**Volume per atom across crystals of three elements**

Which of 11 crystals of three elements has a volume per atom of 23.1 Å³, within 0.9 Å³? Candidates are calculated one at a time with PBE in VASP 6.6.1.

Candidates and their known mean atomic mass:

```
candidate	structure	mean atomic mass (u)
Y2Be2N	P-3m1	41.97
Sr2BeTe3	P3m1	94.51
ZrNbSe3	P6/mmm	84.21
Sn4Se3S	P1	92.98
K2Be2Pt	P4/mmm	58.26
Mg2BeS3	Cmmm	25.63
TiMoSe4	Cmmm	76.62
KNb3O	Cmmm	66.76
WHCl6	R-3m	49.69
GaAgI3	P-6m2	111.66
B3As2N	I-4m2	32.71
```

Earlier results for crystals of three elements show that those with a higher mean atomic mass mostly have a larger volume per atom. This guides the choice among the candidates.

The search starts with Sn4Se3S, whose volume per atom comes out at 27.6 Å³.

Above target, so the next pick is TiMoSe4, whose mean atomic mass, 76.62 u, is lower. Result: 22.5 Å³.

Close enough to 23.1 Å³. This crystal is the one, found after two runs.